A target longitudinal speed of sound sought within crystals that contain rubidium

Which of 14 crystals that contain rubidium has a longitudinal speed of sound of 4.798 km/s, to within 0.090 km/s? Candidates are calculated one after another with PBEsol in VASP.

The mean nearest-neighbour distance of each candidate is known from earlier calculations and is listed below.

```
candidate          mean nearest-neighbour distance (Å)
RbNa3Li4O4 (Pm)                                 2.0925
Rb3KI4 (Pm-3m)                                  3.6184
RbLuS2 (R-3m)                                   2.8324
RbKS3 (Cmc2_1)                                  2.5312
RbLuSe2 (R-3m)                                  2.9539
RbSnAs (P6_3mc)                                 2.9471
RbLuTe2 (R-3m)                                  3.1651
RbK3H4 (Pm-3m)                                  2.8486
RbF (rock salt)                                 2.8046
RbKCd2F6 (Fm-3m)                                2.3874
Cs3RbH4 (Pm-3m)                                 3.0982
Rb2NbBiO6 (Fm-3m)                               2.1871
Rb2MgC2O6 (R-3m)                                1.6473
RbCdP (P4/nmm)                                  2.9452
```

Among crystals that contain rubidium, earlier results indicate that a larger mean nearest-neighbour distance mostly goes with a lower longitudinal speed of sound. The choice of candidates follows this trend. RbKCd2F6 is taken as the starting candidate, and its longitudinal speed of sound is found to be 4.583 km/s. Too low. The search turns to RbNa3Li4O4, whose mean nearest-neighbour distance of 2.0925 Å is smaller, and finds 4.721 km/s. The result is within the tolerance, and the search ends with this crystal.